Which biaxial strain in the (001) plane brings the in-plane stress of W2MoSe3S3 (Cm) to a set value?

For W2MoSe3S3 (Cm), find the biaxial strain in the (001) plane that gives an in-plane stress of 1.084 GPa, to within 0.200 GPa. You compute each setting with PET-OMat-S+D3(BJ) in UPET 0.3.1. For this task, you pick your runs from -1.6, -0.8, +0.8 and +1.6 % and from nothing else.

A first calculation at -0.8 % gives -1.174 GPa. The current value is too low. From physics we know that more stretching needs more tensile stress, so +1.6 % is the sensible next choice. It yields 1.897 GPa. A straight line through the last two runs reaches the target at about +0.96 %. The nearest available setting is +0.8 %, which gives 0.985 GPa. That meets the target within the tolerance. The search ends here, after three runs.